At which strain along [001] under uniaxial stress does the mean nearest-neighbour distance of Sr2TiO4 (I4/mmm) reach 2.096 Å, to within 0.001 Å? Calculations with PBEsol in CP2K are used to find out. The choice of settings is limited to -1.5, -1, -0.5 and 0 %, and no further values can be calculated.

We begin at 0 %, which gives 2.110 Å. So far the result is too high. Given that stretching a crystal usually moves its atoms apart, the setting on the side indicated is −0.5 %, and it yields 2.105 Å.

A straight line through the last two runs reaches the target at about −1.40 %. The nearest available setting is −1.5 %, which gives 2.096 Å. The value lies inside the tolerance, so the search finishes with three runs.